Runs with PET-OMat-S in UPET were made to find the share of Ni replaced by Pt at which MnFeNi6 (Fm-3m) had a formation energy of -0.215 eV/atom, within 0.009 eV/atom. The set of settings at which runs could be made was restricted to 0, 33.3, 66.7, 83.3 and 100 %.

At 66.7 %, the first run gave -0.270 eV/atom.
The result was too low. With only one point, the direction was unknown, so 100 % was tried next, and it gave -0.290 eV/atom.
The step had moved the value the wrong way. A run on the other side, at 33.3 %, gave -0.213 eV/atom.
The tolerance was met at this point, and the search ended.

The runs are tabulated below in the order in which they were performed.

```
share replaced (%)	formation energy (eV/atom)
66.7	-0.270
100	-0.290
33.3	-0.213
```